We ask at which strain along a shortest lattice vector under uniaxial stress the work function of HfSnSeS3 (single layer) reaches 6.34 eV within 0.01 eV, and answer this with PBE calculations in CP2K. All crystal structures are relaxed beforehand with PBEsol. We compute this quantity only at -2, -1, 0 and +1 %.

Starting at +1 %, we obtain a value of 6.44 eV.

Because the first run sits at an extreme setting and its value exceeds the target, every remaining candidate lies on one side. The next run uses −1 % and yields 6.34 eV. This result lies within the tolerance, and the search ends.